## Finding the biaxial strain in the (001) plane that sets the maximum zone-centre phonon frequency without LO shift of SrAg2Si2 (I4/mmm)

The task is to find the biaxial strain in the (001) plane at which SrAg2Si2 (I4/mmm) has a maximum zone-centre phonon frequency without LO shift of 409.7 cm⁻¹, within 0.3 cm⁻¹. Each trial is a PBEsol calculation in the unnamed plane-wave code. Only the settings -2, -1, 0, +1 and +2 % can be computed. Intermediate values are not available.

The opening run is made at 0 %, and it returns 405.7 cm⁻¹. We are below the target, but with only one point we cannot say which way to move. A run at -2 % gives 410.4 cm⁻¹. With the target bracketed by -2 % and 0 %, the next trial is at -1 %, which returns 409.6 cm⁻¹. That result is close enough to the target of 409.7 cm⁻¹, and the search ends after three runs. Interpolated between the runs, the setting for exactly 409.7 cm⁻¹ comes out at about -1.12 %.